Here we search for the biaxial strain in the (11-20) plane that gives Co2Ni2Pt (R3m) a mean nearest-neighbour distance of 2.493 Å, within 0.001 Å. Each run is a calculation with SevenNet-l3i5 in SevenNet. The available settings are 0, +1.2, +2.4 and +3.6 %, and runs can only be done at these values.

The first run, at 0 %, gives 2.477 Å. The value so far is too low. Since stretching a crystal usually moves its atoms apart, the next run uses +2.4 %, and it gives 2.487 Å. A straight line through the last two runs reaches the target at about +3.8 %. The nearest setting available is +3.6 %, and it gives 2.493 Å. That is close enough to the target of 2.493 Å, so the search stops here after three runs.